## Screening crystals of space group P4/nmm for a chosen value of minimum direct gap

I want to find which of 9 crystals of space group P4/nmm has a minimum direct gap of 1.88 eV, within 0.10 eV. I calculate the minimum direct gap one candidate at a time with r2SCAN in GPAW. The crystal structures were relaxed beforehand with rev-vdW-DF2, not with the method used here. Below are the candidates with their known mean atomic mass.

| candidate | mean atomic mass (u) |
|---|---|
| SnPbF4 | 66.98 |
| SnO | 67.35 |
| Pb2SeS | 131.36 |
| MgGeO2 | 32.23 |
| GePbO2 | 77.96 |
| Cd2SeS | 83.96 |
| BaSnF4 | 55.34 |
| GeSnF4 | 44.56 |
| GeSnO2 | 55.83 |

For crystals of space group P4/nmm, earlier results suggest that the minimum direct gap is mostly smaller when the mean atomic mass is higher. I pick the next candidate with this in mind.

The first candidate is SnO, and its minimum direct gap comes out as 2.29 eV. Too high, so I move to a higher mean atomic mass and pick GePbO2 (77.96 u). The result is 1.90 eV. That matches the target of 1.88 eV, so the search ends here after two runs.